Using PBE in VASP 6.6.1, candidates among 8 crystals with the Heusler structure that contain gold are calculated one by one until one has an elastic constant C11 within 2.0 GPa of 78.7 GPa. Known mean nearest-neighbour distances of the candidates, from earlier calculations, are listed below.

<table>
<tr><th>candidate</th><th>mean nearest-neighbour distance (Å)</th></tr>
<tr><td>Zn2CuAu</td><td>2.676</td></tr>
<tr><td>LiZn2Au</td><td>2.697</td></tr>
<tr><td>AgAuPb2</td><td>3.170</td></tr>
<tr><td>AgAuHg2</td><td>2.981</td></tr>
<tr><td>InAg2Au</td><td>2.913</td></tr>
<tr><td>Zn2AgAu</td><td>2.755</td></tr>
<tr><td>RbNaAu2</td><td>3.400</td></tr>
<tr><td>Ga2AgAu</td><td>2.866</td></tr>
</table>

Among crystals with the Heusler structure that contain gold, a larger mean nearest-neighbour distance has mostly gone with a lower elastic constant C11 in earlier results, so the search uses this as a guide.

For RbNaAu2, the first candidate, the calculation gives 25.3 GPa.

Below the target: a smaller mean nearest-neighbour distance is needed, and InAg2Au, at 2.913 Å, gives 79.4 GPa.

Since this result meets the target within the tolerance, this crystal is the answer.